Calculations at the PBEsol level in GPAW are used here to find, one by one, which of 13 crystals that contain caesium has a density of 3.624 g/cm³, within 0.080 g/cm³.

The table gives the known mean atomic mass of every candidate.

```
candidate      structure  mean atomic mass (u)
CsLuC2O6            C2/c                    43
CsPt2S3             R-3m                   103
CsN2              I4/mmm                    54
Cs2SiCl5F           I4mm                    54
CsIF2               R-3m                    74
Cs2O                Pnnm                    94
CsPb2Cl5          I4/mcm                    91
CsBiS2              R-3m                   102
Cs2KTeH           P4/mmm                    87
CsAgGe2Cl6        P4/mmm                    60
Cs2GeSnBr3Cl3       Pmmm                    80
CsVMo2O8           P-3m1                    42
Cs2Au2Br3Cl3        Fmm2                   101
```

Among crystals that contain caesium, a higher mean atomic mass has mostly gone with a higher density in earlier results, and the choice here follows this. Starting with Cs2KTeH, the calculation gives 3.962 g/cm³. Since the result is too high, CsIF2 is chosen next for its lower mean atomic mass of 74 u, and it gives 4.693 g/cm³. Against the rule of thumb, CsIF2 lands further from the target, which shows that mean atomic mass alone does not decide. The search continues. Since the result is above the target, CsN2 is chosen next for its lower mean atomic mass of 54 u. Its result is 3.611 g/cm³. Here the result is within the tolerance around the target 3.624 g/cm³, so this is the crystal sought.